InAu3 (Pmmn): setting the density by share of In replaced by Sb

Our goal here: a density of 15.35 g/cm³ for InAu3 (Pmmn), within 0.03 g/cm³, by choosing the right share of In replaced by Sb. All runs are done with r2SCAN in the unnamed code. The available settings are 0, 25, 50 and 75 %. Nothing in between can be computed.

Our starting point is 50 %, with a result of 15.49 g/cm³. Too high so far. To see which way the value moves, we try 0 % and get 15.92 g/cm³. The linear estimate from the last two runs is about 66 %. At 75 %, the nearest available setting, we get 15.36 g/cm³. This is within the tolerance of the target, so the search stops here.